The aim is to find, among 15 crystals that contain selenium, one with a band gap of 2.1 eV within 0.1 eV. Candidates are calculated one by one using HSE06 in VASP. Before these calculations, all structures had been relaxed with r2SCAN. Each candidate's mean atomic mass has already been determined and is shown in the following table.

| candidate | structure | mean atomic mass (u) |
|---|---|---|
| Ge8Te4SeS3 | R-3m | 79.16 |
| Mg3Hg3Te5Se | P3m1 | 115.97 |
| Cd6SeS5 | P3m1 | 76.14 |
| Zn3CdSe4 | P-4m2 | 78.05 |
| Cu3AsSe4 | P-43m | 72.68 |
| Cu2Ag2TeSe | P4mm | 91.57 |
| PtSe | rock salt | 137.03 |
| MnCdSe2 | Cm | 81.32 |
| La2HSe2F | P-6m2 | 75.96 |
| ScZn2Se3F | P-6m2 | 61.66 |
| LiNbSe3 | R3c | 67.35 |
| MgZn2CdSeS3 | Cm | 55.33 |
| PtSnSe4 | P2/m | 104.95 |
| MgZn3Se4 | P3m1 | 67.04 |
| SnPb2Se3 | P-3m1 | 128.34 |

Earlier results for crystals that contain selenium show that those with a higher mean atomic mass mostly have a smaller band gap, and this guides the choice of the next candidate.

For the first candidate, Mg3Hg3Te5Se, the result is 1.0 eV. The result lies below the target. We therefore move to a lower mean atomic mass and try Cu2Ag2TeSe (91.57 u), which gives 0.0 eV. This goes against expectation: Cu2Ag2TeSe brings the value further from the target, so factors other than the mean atomic mass play a part. The search proceeds. Since the value is too low, MgZn2CdSeS3 is tried next because of its lower mean atomic mass of 55.33 u. Its result is 2.9 eV. A linear estimate from the last two results suggests a mean atomic mass of roughly 65.33 u. The nearest remaining candidate is MgZn3Se4, at 67.04 u, which yields 2.6 eV. A straight line through the last two results puts the target at a mean atomic mass of about 86.56 u. Of the remaining candidates, MnCdSe2 comes closest (81.32 u), and it gives 2.1 eV. The value is close enough to 2.1 eV, so this is the crystal required.